Locating a required density of states near the Fermi level among crystals that contain zirconium

Find, among 10 crystals that contain zirconium, one with a density of states near the Fermi level of 0.90 states/eV per atom within 0.02 states/eV per atom. Each candidate is calculated in turn with r2SCAN in Quantum ESPRESSO 7.5. The geometries come from an earlier relaxation with another method, PBEsol.

The table below lists the mean atomic mass of each candidate, known in advance.

| candidate | mean atomic mass (u) |
|---|---|
| ZrMoH (Amm2) | 62.7 |
| Zr3Hg (Pm-3n) | 118.6 |
| Zr2Si (I4/mcm) | 70.2 |
| ZrNi2PtSi4 (Pm) | 64.5 |
| ZrHfCo4Si4 (C2/m) | 61.8 |
| ZrHf (WC type) | 134.9 |
| ZrTiH2 (Pmmm) | 35.3 |
| ZrNbCN (P4/mmm) | 52.5 |
| ZrSi (Pnma) | 59.7 |
| Zr3Au (Pm-3n) | 117.7 |

Guide: in earlier results for crystals that contain zirconium, the density of states near the Fermi level is mostly higher where the mean atomic mass is higher.

1. The first candidate is ZrMoH, with a density of states near the Fermi level of 0.58 states/eV per atom.
2. The result is below the target, so we move to a higher mean atomic mass and take Zr3Au, at 117.7 u. Result: 0.91 states/eV per atom.

This is the one looked for. It agrees with 0.90 states/eV per atom within the tolerance.